### Search for a target elastic constant C12 among crystals with the Heusler structure

Using PET-OMat-S in UPET, the elastic constant C12 is calculated for candidates from a set of 9 crystals with the Heusler structure, one after another, until one reaches 78.06 GPa within 4.00 GPa.

Earlier calculations give the mean nearest-neighbour distance of each candidate, as listed in the following table.

```
candidate	mean nearest-neighbour distance (Å)
TiCo2Mo	2.5963
ScInAg2	2.9430
TiAl2Ni	2.6390
TiAl2Pt	2.7024
Al2CuAg	2.6886
Al2NiAg	2.6372
Ni2CuSb	2.5894
Ni2RuGe	2.5294
Eu2AlHg	3.3368
```

In earlier results for crystals with the Heusler structure, those with a larger mean nearest-neighbour distance mostly had a lower elastic constant C12. The search relies on this trend when choosing candidates. The first candidate is Ni2RuGe, whose elastic constant C12 comes out as 231.89 GPa. Because the last result is too high, the search moves to a crystal with a larger mean nearest-neighbour distance, namely Eu2AlHg (3.3368 Å). The result is 26.71 GPa. Because the last result is too low, the search moves to a crystal with a smaller mean nearest-neighbour distance, namely ScInAg2 (2.9430 Å). The result is 76.34 GPa. Since this result is within the tolerance of the target value, the search among the candidates is complete.